## Screening of crystals that contain strontium for a target transverse speed of sound

Among 9 crystals that contain strontium, one with a transverse speed of sound of 2.78 km/s, within 0.02 km/s, is sought. The transverse speed of sound is calculated for one candidate at a time at the MACE-MPA-0 level with MACE 0.3.16. Earlier calculations provide the mean nearest-neighbour distance of every candidate, and these values are collected below.

```
candidate   structure  mean nearest-neighbour distance (Å)
Sr2ZrPbO6        P4/m                                2.226
Sr3SO2          P-3m1                                2.711
Sr2HfRuO6      P4/mmm                                2.190
Sr3PbO          Pm-3m                                2.810
Sr2ZrHfO6      P2_1/c                                2.192
SrGe6N8          Imm2                                1.903
Ba2SrSi6         C2/m                                2.702
SrCu7O12         Im-3                                1.937
BaSrZrPbO6   P4_2/mmc                                2.292
```

The choice of candidates is guided by earlier results for crystals that contain strontium, in which those with a larger mean nearest-neighbour distance mostly show a lower transverse speed of sound.

The first candidate, Sr3PbO, yields a transverse speed of sound of 2.41 km/s. The value falls short of the target, so a candidate with a smaller mean nearest-neighbour distance is chosen. For BaSrZrPbO6 (2.292 Å), 3.22 km/s is obtained. The value exceeds the target, so a candidate with a larger mean nearest-neighbour distance is chosen. For Ba2SrSi6 (2.702 Å), 2.77 km/s is obtained. With this value, the target of 2.78 km/s is reached, and this crystal was taken as the answer after three runs.